The mean nearest-neighbour distance of PbTiO3 (P4mm) as a function of strain along [110] under uniaxial stress

The aim is to find the strain along [110] under uniaxial stress that brings the mean nearest-neighbour distance of PbTiO3 (P4mm) to 2.0354 Å, to within 0.0007 Å. Calculations use LDA in SIESTA. Only the settings 0, +0.8, +1.6 and +2.4 % are available for runs.

We start at +2.4 % and obtain 2.0401 Å. So far the result is too high. Given that stretching a crystal usually moves its atoms apart, +1.6 % is the natural next step, and it gives 2.0354 Å. Since this falls within the tolerance, no further run is needed.